Using PBEsol in CP2K 2026.2, I went through 10 crystals that contain arsenic one at a time to find one with a density of 5.1 g/cm³, allowing 0.1 g/cm³. The table below gives the known mean atomic mass of each candidate.

```
candidate         structure  mean atomic mass (u)
AlIn2AsP2              P3m1                  65.6
AlIn3As4              P-43m                  83.9
BAs             zinc blende                  42.9
Al8In2Sb2As3P5           Cm                  53.4
RuAs               wurtzite                  88.0
GaIn2SbAs2            I-4m2                  95.2
AlIn2As2P              Imm2                  72.9
Ga3As2P                  Cm                  65.0
In4AsP3               P-4m2                  78.4
AlSbAs2              Pmn2_1                  74.6
```

In earlier results for crystals that contain arsenic, the density was mostly higher when the mean atomic mass was higher, which I used to pick the next candidate.

My first pick was AlIn2As2P, with a result of 4.7 g/cm³. Since the value was too low, I went for In4AsP3, with a higher mean atomic mass of 78.4 u. It came out at 4.9 g/cm³. The last two points, on a straight line, pointed to a mean atomic mass of about 83.9 u. Among the remaining crystals, AlIn3As4 with 83.9 u was closest. It gave 5.1 g/cm³. That was within the tolerance of the target, so this crystal was the one I was looking for.